Our question is this: which share of Hf replaced by Zr brings the band gap of HfS2 (CdI2 type) to 1.876 eV, to within 0.010 eV? To find out, we run calculations with TASK in GPAW. A different method, r2SCAN+D3(BJ), was used earlier to relax the crystal structures. We can only run the calculations at the following settings: 0, 33.3, 66.7 and 100 %. Values in between are not available.

For a start, we try 100 %, which gives 1.618 eV. Here is what we know so far: the first run used the end of the range, and its value is too low. The remaining settings all lie on one side of it. Trying 66.7 % next, we get 1.680 eV. We moved in the right direction, but not far enough yet. The next run is at 0 %, and it gives 1.871 eV. We have hit the target of 1.876 eV closely enough, so no more runs are needed. In total the search took three runs.